We search 12 crystals of three elements for a band gap of 4.204 eV, within 0.200 eV. One candidate is calculated at a time, with vdW-DF-cx in Quantum ESPRESSO. The structures used here come from an earlier relaxation with PBEsol. For all candidates, the mean atomic mass is known in advance:

```
candidate     structure  mean atomic mass (u)
Si5Sn2C            Cmm2                    49
Al3InPd2           Fmm2                    68
Mg2ZnO3          I4/mmm                    27
Hg5SeS4              Cm                   121
GaBO3              R-3c                    26
HfTiO4               Pc                    48
NbVSi2             Immm                    50
ZnPbS2             Pmmn                    84
TiSiGe             Fdd2                    50
MgZnO2             R-3m                    30
KAsF6              R-3m                    29
TiPtGe     half-Heusler                   105
```

For crystals of three elements, earlier results link the two properties. Those with a higher mean atomic mass mostly have a smaller band gap. The next candidate is chosen on this basis.

The first candidate is Si5Sn2C. Its band gap comes out as 0.000 eV.

The result is below the target. Next is GaBO3, whose mean atomic mass is lower, at 26 u. It gives 4.169 eV.

The search is complete. This is the crystal it was looking for.